Share of S replaced by Te as a control on the shear modulus of Li2S (antifluorite)

Calculations with PET-OMAD-S in UPET are used to determine the share of S replaced by Te at which Li2S (antifluorite) has a shear modulus of 15 GPa, to within 1 GPa. Calculations are available only at the following settings: 0, 25, 75 and 100 %.

We begin at 0 %, where the calculation yields 31 GPa. A value that is too high at the very end of the range leaves only one direction open. The search accordingly moves to 75 %, where the result is 19 GPa. From a linear estimate based on the last two runs, the target should lie near 100 %. A run at the nearest available setting, 100 %, gives 15 GPa. That result is close enough to the target, so no further runs are needed. In total the search took three runs.